## Which share of Ge replaced by P brings the lattice parameter a of Si2Ge3Sn (Cm) to a set value?

The task is to find the share of Ge replaced by P at which Si2Ge3Sn (Cm) has a lattice parameter a of 17.298 Å, within 0.020 Å. Calculations with r2SCAN in the unnamed code provide the answer. Only the settings 0, 4.17, 8.33 and 16.67 % are available for runs.

You start at 4.17 % and obtain 17.682 Å. The value is above the target. A single run gives no direction, so you try 0 % next and get 17.698 Å. Since the result moved away from the target, you go the other way to 8.33 %. The result is 17.516 Å. Drawing a straight line through the last two results puts the target near 18.3 %. The run at 16.67 %, the nearest setting, gives 17.309 Å. That meets the target within the tolerance. The search ends here, after four runs.